The goal is the biaxial strain in its plane at which BiSbTe3 (single layer) has an ionisation energy of 5.07 eV, to within 0.03 eV. Runs use PBEsol in VASP 6.6.1. Settings available for runs: -3, -1.5, 0, +1.5 and +3 %. Intermediate values are not covered.

We start at 0 % and obtain 5.16 eV. The result lies above the target. To find the direction, a second run at +3 % follows, giving 5.33 eV.

A straight line through the two latest runs hits the target near −1.6 %, so the next run is at −1.5 %. It gives 5.00 eV. The closest result is 5.00 eV for −1.5 %, which is still outside the tolerance. Its neighbour setting gives a result on the other side of 5.07 eV, so the target lies between −1.5 % and 0 %. A straight line through both results crosses the target at about −0.8 %.